Question: at which biaxial strain in the (11-20) plane does the minimum direct gap of GaAlN2 (P3m1) reach 3.53 eV, within 0.01 eV? Calculations with r2SCAN+rVV10 in the unnamed code answer it. Runs can be made only at -3, -2, -1 and 0 %. Settings in between cannot be run.

The search begins at 0 %, with a result of 3.39 eV. A value that is too low at an end setting leaves one direction open. The search takes that direction. -2 % gives 3.53 eV. That meets the tolerance, and the search stops after two runs.